Which of these 15 crystals of space group Cm has a volume per atom of 11.82 Å³, within 0.70 Å³? We calculate the volume per atom one candidate at a time, using CHGNet 0.3.0 in the chgnet package. The search starts from the known mean atomic mass of each crystal, listed here.

| candidate | mean atomic mass (u) |
|---|---|
| In2AsP | 83.88 |
| Mg2CdO3 | 34.84 |
| Si4GeC3 | 27.63 |
| Y4Sc2GaInN8 | 46.38 |
| Li4Nb4SO7 | 33.96 |
| Si3Ge2 | 45.90 |
| MgCdCo4O6 | 39.04 |
| ScBN2 | 20.95 |
| Zn5Te4Se | 91.63 |
| Si3Ge4Sn | 61.69 |
| BaSr3Si4N8 | 39.04 |
| GaIn3N4 | 58.78 |
| AlGaIn2P4 | 56.28 |
| AlGa4As4P | 63.65 |
| Ti3SeS2 | 47.78 |

For crystals of space group Cm, earlier results show a trend: those with a higher mean atomic mass mostly have a larger volume per atom. The search uses this. First candidate: BaSr3Si4N8. Its volume per atom is 14.33 Å³. Too high. We choose Li4Nb4SO7, with a lower mean atomic mass of 33.96 u. It gives 10.91 Å³. A straight line through the last two results puts the target at a mean atomic mass of about 35.31 u. Of those left, Mg2CdO3 comes nearest (34.84 u). It gives 13.86 Å³. The search ends here without a match. The expected mean atomic mass lies between 33.96 u and 34.84 u. This follows from the data collected and the rule used to pick candidates. The untried candidates all lie outside this range. Li4Nb4SO7 came closest, with 10.91 Å³.